The task is to find the share of Ni replaced by Pt at which ScNi (CsCl type) has a Debye temperature of 246 K, to within 7 K. The calculations use PET-OMAD-S in UPET. The available settings are 0, 33.3, 66.7 and 100 %, and no others can be used for a run.

We start at 0 % and obtain 386 K. The first run used a setting at one end of the range, and its value came out too high. That leaves only settings on one side, so the next run uses 66.7 %, which gives 279 K. The linear estimate from the two latest results is about 87 %. The closest setting to that is 100 %, which gives 244 K. Since this lies within the tolerance, we stop here.